# Finding the biaxial strain in the (001) plane that gives RuAs2 (Pnnm) a chosen volume per atom

Using PBEsol in Quantum ESPRESSO, we search for the biaxial strain in the (001) plane at which the volume per atom of RuAs2 (Pnnm) equals 16.702 Å³, give or take 0.040 Å³. Since calculations could be done at 0, +0.8, +1.6 and +2.4 % only, the question must be answered among these values.

The search opens with a run at +1.6 %, which gives 17.015 Å³.

The value so far is too high. Since stretching a crystal usually gives it more volume, the next setting to try is 0 %, which gives 16.619 Å³.

The target lies between the results at 0 % and +1.6 %, so the next run is at +0.8 %, between the two. It gives 16.815 Å³.

Here the search finds no suitable setting. 16.702 Å³ falls between the results of 0 % and +0.8 %, two neighbouring settings, and both lie outside the tolerance. The closest result is that of 0 %, namely 16.619 Å³, and a linear interpolation suggests +0.34 %.